Cd2PbF6 (I4/mmm), volume per atom. Want 14.7 Å³, within 0.1 Å³. Will scan biaxial strain in the (001) plane. PBE calculations in GPAW. Settings are limited to -1.5, 0, +1.5 and +3 %. Other values cannot be run.

Run 1, at 0 %, gives 14.9 Å³.

Value too high at this point. Stretching a crystal usually gives it more volume, so we try -1.5 % next. The run gives 14.7 Å³.

Close enough to 14.7 Å³. Search done after two runs.